Calculations with PBEsol in GPAW 26.7.0, done one candidate at a time, are used to find which of 13 films that contain barium has an electron affinity of 3.418 eV within 0.100 eV.

Known values of the band gap from earlier calculations are collected for all candidates here.

```
candidate        crystal structure                     film  band gap (eV)
BaZnSO(100)                   Cmcm                    7.8 Å          1.982
BaZn2As2(101)               I4/mmm                    3.9 Å          0.553
BaHfTe3(100)                  Pnma                    8.0 Å          0.924
BaO2(001)                   I4/mmm                   10.1 Å          2.151
BaTe(110)                rock salt                   14.8 Å          1.265
Ba2CaF6(11-20)               P-3m1                    6.3 Å          5.401
BaAg2SnSe4(010)               I222                    7.4 Å          1.306
BaHfN2(11-20)                  R3m                    3.6 Å          1.022
Ba2PtH6(110)                  Cmce                    5.4 Å          1.981
Ba2SnO4(001)                I4/mmm                   19.9 Å          2.536
BaTa2O6(100)                  Pbam                    6.1 Å          2.817
BaSrTe2(110)                     –  10 Å, Sr at the surface          1.574
BaSrTiO4(100)                 I4mm                    5.9 Å          1.782
```

Among films that contain barium, a larger band gap has mostly gone with a smaller electron affinity in earlier results, and the search uses this to choose. The first candidate is BaHfN2(11-20), with an electron affinity of 2.200 eV. The value is below the target. A candidate with a smaller band gap, BaZn2As2(101) at 0.553 eV, gives 3.429 eV. The search ends here, since this crystal meets the target of 3.418 eV.